I looked among 10 crystals that contain scandium for a linear thermal expansion coefficient at 300 K of 7.6 ×10⁻⁶/K, within 0.5 ×10⁻⁶/K. The linear thermal expansion coefficient at 300 K was calculated for one candidate after another, with PET-OMAD-S in UPET 0.3.1. The table below lists the Debye temperature of each candidate, taken from earlier calculations.

\begin{tabular}{lrr}
\hline
candidate & structure & elastic Debye temperature (K) \\
\hline
ScGaCu2 & Heusler & 308.8 \\
Sc2ZnCd & Heusler & 299.3 \\
ScNiSb & half-Heusler & 381.3 \\
ScAg4 & I4/m & 274.8 \\
ScInN2 & P3m1 & 406.1 \\
MgSc & CsCl type & 354.1 \\
Sc3TlC & Pm-3m & 444.0 \\
MgScB4 & Pmmm & 1056.4 \\
Sc3InB & Pm-3m & 401.1 \\
CaScGeH & P-6m2 & 338.6 \\
\hline
\end{tabular}

I relied on a trend seen in earlier results for crystals that contain scandium: where the Debye temperature is higher, the linear thermal expansion coefficient at 300 K mostly falls. My first calculation was for ScNiSb. The result is 10.8 ×10⁻⁶/K. Since the result is too high, the next candidate has a higher Debye temperature. I chose Sc3TlC (444.0 K), which gives 7.9 ×10⁻⁶/K. This is the crystal sought, with a value that matches 7.6 ×10⁻⁶/K within the tolerance.